## Which biaxial strain in its plane brings Bi2S3 (single layer) to the set band gap

Goal: find the biaxial strain in its plane at which the band gap of Bi2S3 (single layer) reaches 0.808 eV, within 0.010 eV. Calculations with PBE in Quantum ESPRESSO answer this. Runs are possible only at 0, +1.2, +2.4 and +3.6 %.

At 0 % the result is 1.101 eV. The first run used an extreme setting and gave a value that is too high, so only settings on one side remain. Next is +1.2 %, which gives 0.989 eV.

Following a straight line through the last two runs, about +3.1 % should hit the target. At +3.6 %, the nearest setting available, the result is 0.809 eV. This is within the tolerance, so the search ends.

Table of these runs, chronological:

| strain (%) | band gap (eV) |
|---|---|
| 0 | 1.101 |
| 1.2 | 0.989 |
| 3.6 | 0.809 |